The aim is to find, among 11 crystals that contain aluminium, one with a band gap of 0.96 eV (tolerance 0.20 eV). Candidates are calculated one by one using PBEsol in VASP. Geometry relaxation was done separately with r2SCAN, and the resulting structures were used as they stood. The candidates and their previously known mean atomic mass are listed here.

| candidate | mean atomic mass (u) |
|---|---|
| ScAlGa4N6 (Cm) | 36.24 |
| AlIn5Sb4AsN (Pm) | 98.09 |
| Ta2NbAlCN3 (Pmm2) | 66.98 |
| AlIn5As6 (Cm) | 87.55 |
| AlPO4 (C222_1) | 20.33 |
| Al2GaAs3 (Imm2) | 58.08 |
| AlGa3SbAsP2 (Cm) | 61.85 |
| Al2InBi2As (Cm) | 110.28 |
| AlGa3As2P2 (Cm) | 55.99 |
| AlPO4 (I-4) | 20.33 |
| AlPO4 (P3_121) | 20.33 |

Earlier results for crystals that contain aluminium show that those with a higher mean atomic mass mostly have a smaller band gap, and this guided the choice of candidates.

Starting with AlPO4 (I-4), the calculated band gap is 5.84 eV. Too high. Moving to a higher mean atomic mass, the search takes AlIn5As6, at 87.55 u, which returns 0.00 eV. Taking the last two results as points on a straight line places the target at a mean atomic mass near 76.50 u. With 66.98 u, Ta2NbAlCN3 is the nearest remaining candidate. It gives 0.00 eV. The value is below the target, so AlGa3As2P2 is chosen for its lower mean atomic mass of 55.99 u. Its result is 0.99 eV. The result lies within the tolerance, which makes this the crystal being looked for.